Out of 14 crystals of space group Pm, the aim was to find one with a band gap of 3.64 eV, allowing 0.10 eV. Candidates were calculated one after another with r2SCAN in GPAW 26.7.0. Before these calculations, the crystal structures had been relaxed with PBE.

The table below listed the candidates with their mean atomic mass, which was known before the search began.

| candidate | mean atomic mass (u) |
|---|---|
| Li2H2SO | 10.7 |
| In4Sb2AsP | 101.1 |
| Ti3TaSi3Ge | 60.2 |
| CeYZn2Cu2P4 | 61.1 |
| Ga3InSb4 | 101.4 |
| Ga4Sb2AsP | 78.5 |
| ZrTiW2Si4 | 77.4 |
| Si2GePbO8 | 38.7 |
| Mg2GeSnO4 | 38.0 |
| GaTlTeS | 108.4 |
| Al4Sb2AsP | 57.2 |
| Nb3Ga3N8 | 42.9 |
| Pd3IrSi4 | 78.0 |
| BaSrTi2O6 | 41.7 |

Among crystals of space group Pm, earlier results showed that the band gap was mostly smaller where the mean atomic mass was higher. The search followed this trend.

For the first candidate, Ti3TaSi3Ge, the calculation gave 0.00 eV. The last value fell short of the target, so Li2H2SO, with its lower mean atomic mass of 10.7 u, was calculated next, giving 3.70 eV. The result was within the tolerance of the target, which identified this crystal as the one sought.